Target: volume per atom of Al2Ag2SeS3 (C2) equal to 22.0 Å³, within 0.1 Å³. The biaxial strain in the (001) plane needed is found from MACE-MPA-0 calculations in MACE. Runs are possible only at the following settings: -3, -1.5, 0, +1.5 and +3 %.

The search begins at 0 %, which gives 22.7 Å³. The value so far is too high. Since stretching a crystal usually gives it more volume, the next setting was taken on the side this indicates: -1.5 %, which gave 22.4 Å³. By a straight line through the two latest results, the target lies at about -3.5 %. The run at -3 %, nearest to it, gives 22.0 Å³. This is within the tolerance, and the search ends.